Target: a Young's modulus of 14.6 GPa, give or take 0.2 GPa. Candidates: 8 crystals that contain iodine. Method: rev-vdW-DF2 in Quantum ESPRESSO, one crystal per run. Earlier calculations give the mean nearest-neighbour distance for each candidate, as follows.

\begin{tabular}{lrr}
\hline
candidate & structure & mean nearest-neighbour distance (Å) \\
\hline
HgI2 & P4\_2/nmc & 2.8452 \\
PI3 & P6\_3 & 2.5163 \\
TlI & CsCl type & 3.6423 \\
PbIBr & P3m1 & 3.1220 \\
AuI & P4\_2/ncm & 2.6494 \\
TlI & rock salt & 3.4959 \\
SnI4 & P-43m & 2.7138 \\
TlI & Cmcm & 3.3356 \\
\hline
\end{tabular}

Among crystals that contain iodine, a larger mean nearest-neighbour distance has mostly gone with a higher Young's modulus in earlier results, so the search uses that.

The first run, for SnI4, gives 9.3 GPa.

The value falls short. A larger mean nearest-neighbour distance should help, so TlI (Cmcm), at 3.3356 Å. It gives 18.7 GPa.

A straight line through the last two results puts the target at a mean nearest-neighbour distance of about 3.0644 Å. Of the candidates left, PbIBr comes nearest, at 3.1220 Å, and gives 17.6 GPa.

The result is above the target, so we move to a smaller mean nearest-neighbour distance. HgI2 has 2.8452 Å and gives 14.5 GPa.

So this is the crystal we were looking for.